Calculations with PBE in Quantum ESPRESSO determine at which biaxial strain in the (111) plane the volume per atom of MgO (rock salt) reaches 10.353 Å³, to within 0.040 Å³. Only the settings 0, +1.5, +3 and +4.5 % can be computed.

Run one, at 0 %: 9.636 Å³. So far the result is too low. Because stretching a crystal usually gives it more volume, the search moves to +1.5 %. The result there is 9.878 Å³. By a linear estimate the target lies at about +4.4 %. The run at +4.5 %, the nearest setting, gives 10.364 Å³. This matches the target within the tolerance. The search ends here, after three runs.